Screening crystals that contain tellurium for a target formation energy

Goal: among 14 crystals that contain tellurium, find one with a formation energy of −0.652 eV/atom within 0.060 eV/atom. Each candidate is calculated in turn with PBEsol using VASP. Already known for every candidate is its mean atomic mass, given here.

\begin{tabular}{lr}
\hline
candidate & mean atomic mass (u) \\
\hline
CdPbTe2 (R3m) & 143.70 \\
TlBiTe2 (R-3m) & 167.14 \\
SrCa2Te3 (P-3m1) & 91.76 \\
Ba2FeTeO6 (Fm-3m) & 55.41 \\
PdTe2 (CdI2 type) & 120.54 \\
InSbTe2Se (C2) & 114.15 \\
MgCd2HgTe2S2 (Cm) & 96.13 \\
Na2NbAg4BiTe8 (Amm2) & 112.51 \\
ZnCd3Te2S2 (Cmm2) & 90.24 \\
Pd4TeSe7 (P3m1) & 92.17 \\
GeSb2Te2Se2 (R3m) & 104.18 \\
Zn6Te5Se (P3m1) & 92.44 \\
Zn4TeSe2S (I-42m) & 72.39 \\
CdCuAgSiTe4 (I-4) & 102.79 \\
\hline
\end{tabular}

Guiding the choice is a trend from earlier results for crystals that contain tellurium: those with a higher mean atomic mass mostly have a higher formation energy.

Starting with Pd4TeSe7 gives −0.336 eV/atom. Too high. Turning to a lower mean atomic mass, the next candidate is Zn4TeSe2S (72.39 u), which gives −0.618 eV/atom. This crystal is the one sought, matching −0.652 eV/atom. The search ends after two runs.